## Finding the biaxial strain in the (0001) plane that gives KNbO3 (R3m) a desired electronic permittivity

To find out which biaxial strain in the (0001) plane gives KNbO3 (R3m) an electronic permittivity of 4.70, within 0.02, we carry out a series of r2SCAN calculations in the unnamed plane-wave code. Calculations are available only at the following settings: -2, -1, 0, +1 and +2 %.

We begin at 0 % and obtain 4.87. This is too high, and from one run alone we cannot tell which way to go. A second run at +2 % gives 4.70. The result lies within the tolerance of the target value, so no further runs are needed.